### Finding the biaxial strain in the (0001) plane that gives K3NaTe2O6 (P-3) a chosen density

Goal: a density of 3.93 g/cm³ for K3NaTe2O6 (P-3), within 0.01 g/cm³, by choosing the biaxial strain in the (0001) plane. Method: PBEsol, run in GPAW. Runs are available only at -3.6, -2.4, -1.2 and 0 %.

At 0 %, the first run yields 3.78 g/cm³. So far the value is too low. We know that stretching a crystal usually lowers its density. The search therefore moves to -2.4 %. The result is 3.93 g/cm³. This falls within the tolerance. No further runs are needed.